At which strain along [110] under uniaxial stress does the Drude plasma energy of ZrN (rock salt) come to 8.932 eV, within 0.006 eV? PBEsol calculations in the unnamed code were used to find out. Runs were restricted to 0, +0.5, +1 and +1.5 %.

Run one was done at +1.5 % and gave 8.806 eV. Since the first run was already at the limit of the range and gave too low a value, the remaining settings all lay in one direction. +1 % was selected next. Result: 8.857 eV. The last step went the right way but not far enough, so the next run was at +0.5 %. It gave 8.888 eV. A linear estimate from the last two results put the target at about −0.21 %. The run was made at 0 %, the closest setting, and gave 8.930 eV. The result met the target of 8.932 eV within the tolerance, so no further runs were made.